At which strain along [0001] under uniaxial stress does the band gap of MgZnO2 (R-3m) reach 2.478 eV, within 0.010 eV? optB88-vdW calculations in SIESTA 5.4.2 are used to find out. Runs are available only at 0, +1.5, +3 and +4.5 %.

The search starts at 0 %, where the value is 2.572 eV.
The first result, obtained at the outermost setting, exceeds the target. All remaining settings therefore lie in one direction, and the next run, with +1.5 %, gives 2.483 eV.
This is within the tolerance, and the search ends.